### Screening of crystals that contain tantalum for elastic constant C11

The aim is to find, among 12 crystals that contain tantalum, one with an elastic constant C11 of 469.4 GPa to within 10.0 GPa. Candidates are calculated one after another using PET-OMAD-S in UPET. Values of the mean nearest-neighbour distance, taken from earlier calculations, are shown for every candidate in the table.

```
candidate   structure  mean nearest-neighbour distance (Å)
TaRh3      Cu3Au type                                 2.72
HfTa2C3        I4/mmm                                 2.22
TaGaNi2       Heusler                                 2.56
TaNb2Ru3       P4/mmm                                 2.70
TaVMoP3           P-6                                 2.42
YTaGa3Ag3       P-4m2                                 2.84
ZrTaWC3          P3m1                                 2.22
Ta3Nb2VN6        P321                                 2.04
TaNbP2            P-6                                 2.42
TaCu3Te4        P-43m                                 2.59
Li2TaNbO6        P4/m                                 2.05
Ta2ZnMo       Heusler                                 2.75
```

Among crystals that contain tantalum, a larger mean nearest-neighbour distance has mostly gone with a lower elastic constant C11 in earlier results. The choice of candidate follows this.

Calculation begins with TaRh3, which gives 416.7 GPa.

Since the result falls short of the target, the next candidate is TaCu3Te4, with a smaller mean nearest-neighbour distance of 2.59 Å. Its result is 57.1 GPa.

Contrary to the rule of thumb, TaCu3Te4 gives a value further from the target, which shows that the mean nearest-neighbour distance is not the only factor. Further candidates are calculated. A smaller mean nearest-neighbour distance is needed after this low result, and Ta3Nb2VN6, at 2.04 Å, is calculated next, giving 465.0 GPa.

Since its value falls within the tolerance, this crystal is the one sought.